The maximum gap near the Fermi level of cadmium-doped crystals that contain selenium and the search for a target value

This section identifies which of 12 cadmium-doped crystals that contain selenium has a maximum gap near the Fermi level of 1.29 eV, within 0.07 eV. We calculated candidates one by one with r2SCAN in VASP 6.6.1. For each candidate, the distance to the site's neighbours is known from earlier calculations, as shown in the following table.

```
candidate	crystal structure	defect	mean distance to neighbours (Å)
MgMnCr4Se8	F-43m	Cd-doped, cell of 28 atoms	2.7543
RbLiSe	P4/nmm	Cd-doped, cell of 24 atoms	2.8509
Zn2SeS	P3m1	Cd-doped, cell of 36 atoms	2.5661
NaCrSe2	R-3m	Cd-doped, cell of 28 atoms	2.9039
SnBiSbSe4	–	Cd-doped, sheet, cell of 28 atoms	2.9212
Ag3AsSe4	I-42m	Cd-doped, cell of 32 atoms	2.6660
Zn3SeS2	P3m1	Cd-doped, cell of 36 atoms	2.5627
MgZn2Se3	P3m1	Cd-doped, cell of 24 atoms	2.6311
BiSb3Se6	–	Cd-doped, sheet, cell of 20 atoms	2.8795
Mg2SeS	R3m	Cd-doped, cell of 28 atoms	2.5951
TlBiSeS	R3m	Cd-doped, cell of 28 atoms	2.8870
ScSb3Te2Se4	–	Cd-doped, sheet, cell of 20 atoms	2.9732
```

The choice of candidates followed a trend from earlier results for cadmium-doped crystals that contain selenium. In these, the maximum gap near the Fermi level mostly falls as the distance to the site's neighbours rises. The first calculation, for Cd-doped RbLiSe, gives 2.25 eV. The result exceeds the target. Cd-doped ScSb3Te2Se4, with its larger distance to the site's neighbours of 2.9732 Å, gives 1.27 eV. The result is within the tolerance, so the search ends with this crystal after two runs.